## Setting the volume per atom of Zr3TiO8 (I-42m) through the biaxial strain in the (001) plane

Goal: the biaxial strain in the (001) plane at which Zr3TiO8 (I-42m) has a volume per atom of 11.50 Å³, within 0.03 Å³. Calculations with rigid-ion Morse in LAMMPS. Settings other than -1.5, -0.75, 0, +0.75 and +1.5 % cannot be run.

The first setting, 0 %, gives 11.20 Å³. So far the value is too low. It is known that stretching a crystal usually gives it more volume, so the next run uses +0.75 % and gives 11.34 Å³.

A straight line through the last two results points to about +1.61 %. +1.5 % is the nearest setting and gives 11.48 Å³. The target of 11.50 Å³ is met within tolerance, so the search stops here.